The task is to identify which of 15 crystals that contain sulfur has a band gap of 1.543 eV, within 0.080 eV. The band gap is calculated for one candidate at a time with B3LYP in PySCF 2.15.1. The calculations were performed on structures that had been relaxed beforehand with PBE+D3(BJ).

Known values of the mean atomic mass for the candidates are as follows.

| candidate | structure | mean atomic mass (u) |
|---|---|---|
| HfS2 | CdI2 type | 80.9 |
| SnSeS | P2/m | 76.6 |
| GeS2 | P4_2/nmc | 45.6 |
| WMoSe2S2 | P-6m2 | 83.6 |
| Mo2TeS3 | P3m1 | 69.3 |
| MoS2 | P6_3/mmc | 53.4 |
| Zr2Se3S | P3m1 | 75.2 |
| AlInS3 | Cm | 47.6 |
| PbS2 | P4_2/nmc | 90.4 |
| SnS2 | CdI2 type | 60.9 |
| GeS2 | I-42d | 45.6 |
| SiS2 | P4_2/nmc | 30.7 |
| HfSeS | P2/m | 96.5 |
| MoSeS | P-6m2 | 69.0 |
| WMoS4 | P-6m2 | 68.0 |

Within crystals that contain sulfur, earlier results show a smaller band gap for most of those with a higher mean atomic mass. This serves as a guide in choosing among the candidates.

1. The search begins with WMoS4. Its band gap is calculated as 1.820 eV.
2. To lower the result, the next crystal has a higher mean atomic mass: Zr2Se3S, at 75.2 u. Its calculation gives 1.289 eV.
3. From a straight line through the previous two results, the target should lie at a mean atomic mass of about 71.8 u. The nearest remaining crystal, Mo2TeS3 at 69.3 u, gives 1.095 eV.
4. The result for Mo2TeS3 moved away from the target, contrary to the rule of thumb. This indicates that the mean atomic mass is not the sole factor. The search continues. With the result too low, a candidate with a lower mean atomic mass is selected, namely MoSeS at 69.0 u. It yields 1.533 eV.

The search is therefore complete, with this crystal as the result after four runs.